To find a crystal among 13 crystals that contain magnesium with a volume per atom of 24.524 Å³ (within 0.700 Å³), I calculated candidates one at a time using PBEsol+U in VASP 6.6.1.

The mean atomic mass is already known for every candidate, as listed below.

| candidate | structure | mean atomic mass (u) |
|---|---|---|
| MgAs2O6 | C2/m | 30.02 |
| MgZnSi2Sb2As2 | C2 | 67.40 |
| MgPbS2 | P3m1 | 73.91 |
| Mg2NiO3 | Immm | 25.88 |
| MgCd3Se2S2 | P3m1 | 72.95 |
| MgTiSb2S6 | R3 | 50.81 |
| Mg2SeS | P3m1 | 39.91 |
| SrYbMg4Sb4 | P2/m | 84.49 |
| MgCoF4 | Cmmm | 26.54 |
| Mg3Cd2O5 | I4/mmm | 37.77 |
| MgO | rock salt | 20.15 |
| MgS | wurtzite | 28.18 |
| MgBe3O4 | I-42m | 14.42 |

Among crystals that contain magnesium, a higher mean atomic mass mostly goes with a larger volume per atom, at least in earlier results. That is a useful guide here.

The first candidate is MgAs2O6, and its volume per atom comes out as 12.442 Å³. Too low. Moving to a higher mean atomic mass, the next candidate is MgZnSi2Sb2As2 at 67.40 u, giving 25.281 Å³. To bring the value down, Mg2SeS is next, as its mean atomic mass is lower (39.91 u). The result is 24.284 Å³. With that, the search is over, since this crystal meets the target within tolerance.